We look for the pressure that brings the band gap of MgSnO2 (P4mm) to 0.897 eV, with a tolerance of 0.050 eV, using r2SCAN calculations in VASP. Each crystal structure was first relaxed with r2SCAN+D3(BJ), and the calculations were then performed on the relaxed structures. Calculations are possible at 0, 2, 4, 6 and 8 GPa, but not at any setting in between.

A first run at 0 GPa yields 1.825 eV. At the extreme setting the value is too high. With no setting further out to try, the search has to continue on the opposite side, and 4 GPa is the next candidate. Its result is 1.319 eV.

A linear estimate from the last two runs puts the target at about 7.3 GPa. The nearest setting we can use is 8 GPa, giving 0.922 eV. This result is close enough to the target, so no further runs are needed.